**Looking through crystals of space group P6_3mc for a given elastic constant C33**

The aim is to find, among 11 crystals of space group P6_3mc, a crystal whose elastic constant C33 is 312.5 GPa within 4.0 GPa. We calculate one candidate after another, using r2SCAN in GPAW.

From earlier calculations, the mean nearest-neighbour distance of each candidate is already known, and the table below lists these values.

| candidate | mean nearest-neighbour distance (Å) |
|---|---|
| HgCdTe2 | 2.84 |
| KSnSb | 3.12 |
| SnC | 2.18 |
| NaSnP | 2.72 |
| HgS | 2.57 |
| KSnP | 2.83 |
| NaSnSb | 3.03 |
| ZnHgS2 | 2.39 |
| HgZnTe2 | 2.69 |
| ZnHgSe2 | 2.51 |
| KSnAs | 2.92 |

To choose the next candidate, we rely on a trend seen in earlier results for crystals of space group P6_3mc: a larger mean nearest-neighbour distance mostly comes with a lower elastic constant C33.

1. For the first candidate, KSnAs, the calculation gives 43.0 GPa.
2. To bring the result up, we choose SnC, whose mean nearest-neighbour distance is smaller at 2.18 Å. The calculation gives 309.9 GPa.

The value agrees with the target within the tolerance, and the search is complete after two runs.